## Effect of biaxial strain in the (0001) plane on the density of MoS2 (P6_3/mmc), with a target value in view

The aim is to find the biaxial strain in the (0001) plane at which MoS2 (P6_3/mmc) has a density of 5.010 g/cm³, to within 0.010 g/cm³. I use r2SCAN+D3(BJ) in the unnamed code. I can run calculations only at the following settings: -1.6, -0.8, 0, +0.8 and +1.6 %.

Run one, at 0 %: 4.951 g/cm³.

Result so far: too low. It is known that stretching a crystal usually lowers its density, which points to -1.6 %. That run gives 5.082 g/cm³.

Drawing a straight line through the last two results puts the target near -0.72 %. At -0.8 %, the nearest setting, I obtain 5.016 g/cm³.

This result lies within the tolerance of the target, and I stop after three runs.